## Tuning the mean nearest-neighbour distance of Mo3Te2Se3S (single layer) by biaxial strain in its plane

The task is to find the biaxial strain in its plane at which the mean nearest-neighbour distance of Mo3Te2Se3S (single layer) reaches 2.5128 Å, within 0.0005 Å. This is determined by calculations with PET-OMAD-S in UPET 0.3.1. Only the settings -0.5, 0, +0.5 and +1 % can be run.

The first run, at 0 %, gives 2.5139 Å.

Given that the present value is too high and that stretching a crystal usually moves its atoms apart, the appropriate next setting is -0.5 %. It gives 2.5112 Å.

The target of 2.5128 Å falls between the results for -0.5 % and 0 %, which are neighbouring settings, but neither result is within the tolerance. No available setting meets the target. The nearest result is 2.5139 Å, from 0 %. A straight line between the two results gives 2.5128 Å at about -0.20 %.